# Biaxial strain in the (010) plane as a control parameter for the density of Fe7Pt (Cmmm)

The aim here is to find the biaxial strain in the (010) plane at which the density of Fe7Pt (Cmmm) equals 9.963 g/cm³ to within 0.030 g/cm³. The calculations use PET-OMat-S as implemented in UPET 0.3.1. Calculations are available only at -2, -1, 0, +1 and +2 %.

The search starts at 0 %, where the result is 9.851 g/cm³. It is known that stretching a crystal usually lowers its density. Given a result that is too low, the search continued with −2 %, which gave 10.123 g/cm³. A straight line through the previous two results crosses the target at about −0.8 %. Taking the nearest available setting, −1 %, yields 9.980 g/cm³. With this result inside the tolerance, the search is complete.